# Search among crystals that contain cobalt for a wanted maximum instantaneous d-shell moment

Among 9 crystals that contain cobalt, one with a maximum instantaneous d-shell moment of 1.624 μB to within 0.060 μB was sought. Candidates were calculated one at a time with PBEsol+DMFT in w2dynamics. The geometries used here come from an earlier relaxation with PBEsol. DMFT describes the paramagnet at 600 K.

From earlier calculations, the maximum lasting d-shell moment is already known for every candidate. These values are collected below.

| candidate | max. lasting moment of a d shell (μB) |
|---|---|
| CoNi2 (CdI2 type) | 0.9 |
| GaCo (CsCl type) | 0.2 |
| CoW (R-3m) | 0.3 |
| FeCo (WC type) | 0.7 |
| CoIr2Ru (Cm) | 0.6 |
| FeCo3B4 (Pm) | 0.6 |
| Mn4Co3Ni (P4/mmm) | 3.4 |
| Mn2GaCo (F-43m) | 2.6 |
| FeCo2Pt (P4/mmm) | 2.3 |

For crystals that contain cobalt, earlier results indicate that the maximum instantaneous d-shell moment is mostly larger where the maximum lasting d-shell moment is larger. This relation was used to choose candidates. Calculation starts with GaCo, which gives 1.368 μB. Since the value is below the target, the next choice is CoIr2Ru, whose maximum lasting d-shell moment is larger at 0.6 μB. The result is 1.591 μB. This matches 1.624 μB within the tolerance, and the search ends with this crystal.